We are looking for a crystal among 9 crystals of space group I4/m whose minimum direct gap is 1.1 eV, give or take 0.1 eV. Each candidate is calculated separately with PBEsol in VASP.

The table below lists the formation energy of each candidate, taken from earlier calculations.

| candidate | formation energy (eV/atom) |
|---|---|
| Mg2ZrSnO6 | -2.373 |
| HfTiPb2O6 | -2.525 |
| Ba2ZrPbO6 | -2.633 |
| HfPbO3 | -2.580 |
| Sr2ZrPbO6 | -2.605 |
| Li4SnO4 | -1.787 |
| Sr2ZrTiO6 | -3.337 |
| Lu2ScAlO6 | -3.345 |
| SnS2 | -0.344 |

For crystals of space group I4/m, earlier results suggest that the formation energy and the minimum direct gap move in opposite directions: a higher formation energy mostly means a smaller minimum direct gap. The choice of candidate follows this rule.

The first candidate is Mg2ZrSnO6, and its minimum direct gap comes out as 2.2 eV. That is too high, so we move to a crystal with a higher formation energy: Li4SnO4, at -1.787 eV/atom. It gives 1.7 eV. Since the result is too high, the next candidate should have a higher formation energy. We take SnS2 (-0.344 eV/atom) and get 0.3 eV. After three runs, the search ends without a match. Going by the results so far and the rule we used to choose candidates, the crystal we want should have a formation energy between -1.787 eV/atom and -0.344 eV/atom, but none of the untried candidates falls in that range. The closest result was the one for Li4SnO4, at 1.7 eV.